The aim is to find the biaxial strain in the (0001) plane that gives SrZrAg2Sn2 (R3m) a density of 7.022 g/cm³, to within 0.010 g/cm³. We run calculations with AM05 in SIESTA 5.4.2 to find it. Only the following settings are possible for the runs: -1.6, -0.8, 0, +0.8 and +1.6 %.

The first result, at +0.8 %, is 6.868 g/cm³. The result was too low, so the setting had to change. From physics, stretching a crystal usually lowers its density. This points to 0 %, which gave 6.919 g/cm³.

We draw a straight line through the last two results. It meets the target at about -1.62 %. So we run at -1.6 %, the closest available setting, and get 7.016 g/cm³. This result is within the tolerance. The search took three runs in total.